Calculations with PET-OMat-S, performed in UPET for one candidate at a time, are used to find which of 13 crystals that contain nitrogen has a maximum zone-centre phonon frequency without LO shift of 439.81 cm⁻¹ to within 10.00 cm⁻¹. Earlier calculations provide the mean nearest-neighbour distance for every candidate, as given in the following table.

| candidate | mean nearest-neighbour distance (Å) |
|---|---|
| V3Bi3N8 (Pm) | 1.9532 |
| Nb4VC2N3 (Cm) | 2.1440 |
| ZrNb2CN2 (I4/mmm) | 2.2102 |
| Sc3AlN4 (Pmmm) | 2.1742 |
| AlSbN2 (Pmc2_1) | 1.9201 |
| YAl2Ga4AsN8 (I-4m2) | 1.9691 |
| NbRuN2 (P2/m) | 2.1215 |
| CrMo3N2 (C2/m) | 2.0383 |
| Zr3TiN2 (Amm2) | 2.1906 |
| Al2InAs2N (Imm2) | 2.2764 |
| CuMoN2 (P6_3/mmc) | 2.1276 |
| Ga4InN5 (R3m) | 1.9778 |
| GaInAsN (Pmm2) | 2.2084 |

The choice of candidates is guided by earlier results for crystals that contain nitrogen, in which a larger mean nearest-neighbour distance mostly accompanies a lower maximum zone-centre phonon frequency without LO shift.

For YAl2Ga4AsN8, the first candidate, the maximum zone-centre phonon frequency without LO shift comes out as 688.26 cm⁻¹. As the result exceeds the target, the next candidate should have a larger mean nearest-neighbour distance. Zr3TiN2, at 2.1906 Å, is chosen and yields 507.52 cm⁻¹. According to a linear estimate based on the last two results, the target corresponds to a mean nearest-neighbour distance of about 2.2736 Å. Al2InAs2N, at 2.2764 Å, is the closest candidate remaining and gives 442.33 cm⁻¹. This crystal therefore meets the target of 439.81 cm⁻¹, and the search concludes after three runs.